Screening crystals of three elements for a target effective hole mass

To find which of 11 crystals of three elements came to an effective hole mass of 1.63 mₑ, within 0.09 mₑ, candidates were calculated singly in VASP with mBJ. The calculations used structures previously relaxed with LDA.

The band gap of each candidate, known from earlier calculations, was as follows.

```
candidate	structure	band gap (eV)
GeSnO3	Amm2	2.637
LiAlSe2	R-3m	2.270
MgZn2Se3	Imm2	3.286
WMo2Sn6	C222	0.301
AlGaO3	R3c	6.178
LiAlO2	R-3m	8.705
Mg3Cd5O8	Pm	1.932
AlInO3	R3c	4.552
LuScO3	P3m1	5.097
Li2MnO3	C2/m	3.647
Mg3Te2Se	P3m1	3.133
```

In earlier results for crystals of three elements, those with a larger band gap tended to have a larger effective hole mass. Candidates were chosen with this in mind. The search began with Mg3Te2Se, which gave 0.60 mₑ. Too low. The search moved to a larger band gap and chose AlGaO3, at 6.178 eV, which gave 1.67 mₑ. The crystal therefore met the requirement, and the search stopped here.